The density of AlGaInSb3 (P3m1) depends on the biaxial strain in the (0001) plane, and the task is to find the setting at which it equals 4.914 g/cm³ within 0.005 g/cm³. All calculations use PET-OMat-S in UPET 0.3.1. Runs can be carried out only at 0, +0.5, +1 and +1.5 %, so the answer has to be found among these settings.

As a starting point, a run at 0 % yields 4.950 g/cm³. Stretching a crystal usually lowers its density, as is known from physics. With the current value too high, this fixes the side on which the next setting lies, and +1 % was therefore run. Its result was 4.879 g/cm³. A linear estimate from the last two points puts the target at roughly +0.51 %. The next run is therefore made at +0.5 %, the nearest available setting, and gives 4.914 g/cm³. The value now agrees with the target of 4.914 g/cm³ within the tolerance, and the search is complete after three runs.